To find a crystal among 10 crystals of space group P-6m2 with a volume per atom of 15.55 Å³ to within 0.60 Å³, sequential r2SCAN+D3(BJ) calculations were carried out in GPAW.

The mean atomic mass, already known for every candidate, is listed in the following table.

<table>
<tr><th>candidate</th><th>mean atomic mass (u)</th></tr>
<tr><td>TaMoS4</td><td>67.52</td></tr>
<tr><td>BaCaO2</td><td>52.35</td></tr>
<tr><td>NbInTe2Se2</td><td>103.48</td></tr>
<tr><td>GaInTe2</td><td>109.94</td></tr>
<tr><td>WMoTe2Se2</td><td>115.49</td></tr>
<tr><td>Zn2PF</td><td>45.18</td></tr>
<tr><td>GaTe</td><td>98.66</td></tr>
<tr><td>YTaP2Cl2</td><td>67.12</td></tr>
<tr><td>SrCaO2</td><td>39.92</td></tr>
<tr><td>WMo2S6</td><td>63.12</td></tr>
</table>

Earlier results for crystals of space group P-6m2 showed that those with a higher mean atomic mass mostly had a larger volume per atom. This trend guided the choice of candidates.

1. The calculation for NbInTe2Se2, the first candidate, yielded 25.46 Å³.
2. The result exceeded the target, so a candidate with a lower mean atomic mass was calculated next. For BaCaO2, with 52.35 u, the result was 17.04 Å³.
3. Drawing a straight line through the last two results gave an estimated mean atomic mass of about 43.30 u. The closest remaining candidate was Zn2PF, with 45.18 u, which gave 16.35 Å³.
4. To lower the result, we selected SrCaO2, whose mean atomic mass of 39.92 u was lower, and obtained 15.22 Å³.

The search among crystals ended here, as this candidate matched the target within the tolerance.